At what biaxial strain in the (0001) plane does the Fermi velocity of HfWSiC (R3m) reach 3.58 ×10⁵ m/s, within 0.02 ×10⁵ m/s? Calculations with r2SCAN in VASP 6.6.1 are used to answer this. Calculations are available only at -1.6, -0.8, 0, +0.8 and +1.6 %.

The search begins at 0 %, with a result of 3.69 ×10⁵ m/s.

Being above the target, this result alone does not show which way to move. A run at +1.6 % gives 3.46 ×10⁵ m/s.

The last two runs, joined by a straight line, point to about +0.77 %. At +0.8 %, the nearest available setting, the result is 3.57 ×10⁵ m/s.

With this result inside the tolerance, the search is complete after three runs.